**Tuning the pressure of Be (bcc) by volume per atom**

Target: a pressure of 20 GPa for Be (bcc), within 2 GPa. I vary the volume per atom and calculate with r2SCAN, using the unnamed plane-wave code. The available settings are 6.89, 7.871, 8.142, 8.455 and 8.768 Å³, and nothing in between.

First run, at 7.871 Å³: −1 GPa.

I need to correct a value that is too low. Given that a smaller volume means a higher pressure, the setting to try is 6.89 Å³. It yields 20 GPa. That meets the target of 20 GPa, and I end the search.